**Search among crystals of space group Pm that contain arsenic for a target Young's modulus**

The task is to find which of 11 crystals of space group Pm that contain arsenic has a Young's modulus of 74.68 GPa, to within 2.00 GPa. The Young's modulus is calculated for one candidate at a time with MACE-MPA-0 in MACE 0.3.16.

The mean nearest-neighbour distance of each candidate is known from earlier calculations and is listed below.

| candidate | mean nearest-neighbour distance (Å) |
|---|---|
| In6As4PN | 2.494 |
| Ga6As4PN | 2.297 |
| In4SbAs2P | 2.659 |
| Al2GaIn2As2P3 | 2.458 |
| AlGa2As2P | 2.422 |
| Mg4CdPdAs4 | 2.659 |
| Fe3Co3AsP2 | 2.259 |
| Al6As4PN | 2.278 |
| BaSrAl2As2 | 2.805 |
| In3BiAsP | 2.681 |
| Ga5InAs3P3 | 2.422 |

Earlier results for crystals of space group Pm that contain arsenic show that those with a larger mean nearest-neighbour distance mostly have a lower Young's modulus. This guides the choice of candidates.

The first candidate is AlGa2As2P, with a Young's modulus of 98.52 GPa. Being too high, this points towards a larger mean nearest-neighbour distance. The candidate In6As4PN, with a mean nearest-neighbour distance of 2.494 Å, gives 62.38 GPa. The straight line through the two latest results meets the target at a mean nearest-neighbour distance of about 2.469 Å. Among the remaining crystals Al2GaIn2As2P3, with 2.458 Å, is closest, and its result is 85.35 GPa. Search closed after three runs. On the results to date and the rule used to guide the search, the required crystal should have a mean nearest-neighbour distance between 2.458 Å and 2.494 Å. None of the candidates not yet tried falls within that range. The nearest result was that of Al2GaIn2As2P3, at 85.35 GPa.